At which share of Ir replaced by Ag does the net spin moment per atom of Mn3IrN (Pm-3m) reach 1.98 μB, within 0.01 μB? This is answered here by calculations with PBE in Quantum ESPRESSO. For reference, the available settings are 0, 33.3, 66.7 and 100 %, and no others.

We begin at 0 %, which gives 1.79 μB. Since the first run already used the outermost setting and fell short, only one side of the range is left to try. With 66.7 %, the value comes out at 1.98 μB. This falls within the tolerance, so the search is complete.